Pressure required for a given lattice parameter a of AlNi (CsCl type)

Problem: find the pressure at which the lattice parameter a of AlNi (CsCl type) reaches 2.82 Å within 0.01 Å. The lattice parameter a is calculated with PBEsol in Quantum ESPRESSO. Calculations are available only at the following settings: 0, 2.5, 5 and 7.5 GPa.

Starting at 0 GPa, the result is 2.86 Å. It is known that pressure usually shortens the lattice parameters. With the present value too high, the next run uses 2.5 GPa and gives 2.85 Å. The change was in the correct direction but too small. Continuing to 7.5 GPa gives 2.82 Å. With this result the target of 2.82 Å is reached within the tolerance, and the search stops.